Using PBEsol in the unnamed plane-wave code, we calculate the maximum zone-centre phonon frequency without LO shift of 13 crystals of space group Imm2 one by one until a value of 326.8 cm⁻¹, within 20.0 cm⁻¹, is found. As a starting point, the table below gives the volume per atom of each candidate, taken from earlier calculations.

```
candidate    volume per atom (Å³)
Ga2In3N5                   13.717
Cu2GeSe3                   21.156
Cd2HgSeS2                  26.009
Sc2GeTe3Se                 26.805
CdHg2S3                    25.136
Be4CdSe4S                  18.214
Ga5SbAs2P2                 22.670
Al2Ga2InP5                 21.233
AlGaInP3                   21.879
ZnCdHgTe3                  32.073
Si5Ge4C                    18.503
Mg2Zn2CdSe5                24.936
AlIn2SbP2                  26.418
```

The choice of the next candidate follows a tendency seen in earlier results for crystals of space group Imm2, where a larger volume per atom mostly goes with a lower maximum zone-centre phonon frequency without LO shift.

We start with ZnCdHgTe3, which gives 172.8 cm⁻¹. The result lies below the target. Moving to a smaller volume per atom, we calculate Sc2GeTe3Se (volume per atom 26.805 Å³) and find 232.4 cm⁻¹. From the last two results, a linear estimate suggests a volume per atom of about 18.461 Å³. We therefore calculate Si5Ge4C, whose volume per atom of 18.503 Å³ is the closest left, and obtain 724.0 cm⁻¹. A straight line through the last two results puts the target at a volume per atom of about 25.211 Å³. Of the crystals left, CdHg2S3 comes nearest, with 25.136 Å³, and gives 285.3 cm⁻¹. The last two results define a straight line that reaches the target at a volume per atom of about 24.509 Å³. The nearest candidate still available is Mg2Zn2CdSe5, with 24.936 Å³, and its result is 330.0 cm⁻¹. This crystal is therefore the one that was sought, and the search ends after five runs.